Finding the biaxial strain in the (001) plane that gives SrRu2PbO6 (I-42m) a target volume per atom

Using PBE in Quantum ESPRESSO, we looked for the biaxial strain in the (001) plane at which the volume per atom of SrRu2PbO6 (I-42m) equals 12.655 Å³ to within 0.010 Å³. Because runs can only be done at -0.5, 0, +0.5 and +1 %, the question has to be settled at one of these settings.

The search begins at 0 %, where the value is 12.512 Å³.
Our current value is too low. Physics points the way here: stretching a crystal usually gives it more volume. Following that, we moved to +0.5 % and obtained 12.581 Å³.
Drawing a straight line through the last two results puts the target near +1.04 %, so we run at +1 %, the closest setting available, and get 12.652 Å³.
This is within the tolerance, so +1 % is the answer, with a value of 12.652 Å³.

The table below lists every run described above, in the order they were carried out.

```json
[
  {"strain (%)": 0, "volume per atom (Å³)": 12.512},
  {"strain (%)": 0.5, "volume per atom (Å³)": 12.581},
  {"strain (%)": 1, "volume per atom (Å³)": 12.652}
]
```